## Matching a required formation energy within crystals that contain chlorine

Which of 12 crystals that contain chlorine has a formation energy of -2.28 eV/atom, within 0.06 eV/atom? The formation energy is calculated with PBE+D3(BJ) in SIESTA 5.4.2, one candidate at a time. Earlier calculations have given the volume per atom for every candidate. These values are collected below.

```
candidate   structure  volume per atom (Å³)
GaAuCl4          C2/m                23.214
Bi2IClO2       Pmn2_1                22.179
BaNaSrClO6      F-43m                12.491
RbLaCl4          R-3m                31.098
GaAgCl4          C2/m                23.223
K3BrCl2         P-6m2                32.434
KCl         rock salt                30.835
GaCuCl4          C2/m                21.299
RbK5Cl6          C2/m                31.585
RbNaCl2O8         R3m                17.098
MgCdCl4          C2/m                23.455
LiAgCl2          R-3m                18.765
```

In earlier results for crystals that contain chlorine, the volume per atom and the formation energy mostly change in opposite directions: a larger volume per atom is accompanied by a lower formation energy. The choice of candidates follows this trend.

The search is begun with RbLaCl4, for which -2.55 eV/atom is obtained. As the value lies below the target, KCl is selected, having a smaller volume per atom of 30.835 Å³. It gives -2.29 eV/atom. The crystal looked for is thus identified, its result matching the target of -2.28 eV/atom.